We looked for a crystal among 12 films with (100) faces whose electron affinity is 3.92 eV, with a tolerance of 0.08 eV. Each candidate was calculated in turn with r2SCAN in VASP 6.6.1. The geometries were relaxed first, using PBEsol, and then kept fixed for these calculations.

Here are the band gaps of all the candidates, as found in earlier calculations.

```
candidate        crystal structure                    film  band gap (eV)
MgGeO3(100)                   C2/m                  12.4 Å          3.576
Mg3TeSeS(100)                 Imm2                  10.7 Å          2.647
TiO2(100)                   rutile                   4.6 Å          3.701
Bi2Se2O(100)                P4/nmm                   8.1 Å          1.015
AgIO4(100)                   I-42m                  13.0 Å          0.385
NbAlO4(100)                   C2/m                   5.8 Å          4.156
CdCu2SiTe4(100)              I-42m                  15.2 Å          0.754
Ag2S(100)                     Cmcm                   7.0 Å          1.046
BaIF(100)                   P4/nmm                   4.6 Å          4.764
Cd2HgSe2S(100)                Imm2                   6.4 Å          1.507
Zr3Se2O4(100)                    –  8 Å, Se at the surface          0.963
ZnSiO3(100)                   C2/m                  11.8 Å          2.019
```

To pick candidates, we used a trend from earlier results for films with (100) faces. There, a larger band gap mostly comes with a smaller electron affinity. We started with MgGeO3(100), which gives 4.72 eV. This is higher than we want, so we went to BaIF(100), whose band gap of 4.764 eV is larger. We get 1.92 eV. Following a straight line through the last two points, the target should be at a band gap of roughly 3.915 eV. TiO2(100) (3.701 eV) is the closest remaining candidate, and it gives 4.69 eV. Drawing a straight line through the two latest results, we expect the target near a band gap of 3.996 eV. The closest remaining candidate is NbAlO4(100) at 4.156 eV, which gives 3.78 eV. That is where we had to stop. Our results and the search rule point to a band gap somewhere between 3.701 eV and 4.156 eV, and none of the candidates left on the list sits in that range. NbAlO4(100) came closest, with 3.78 eV.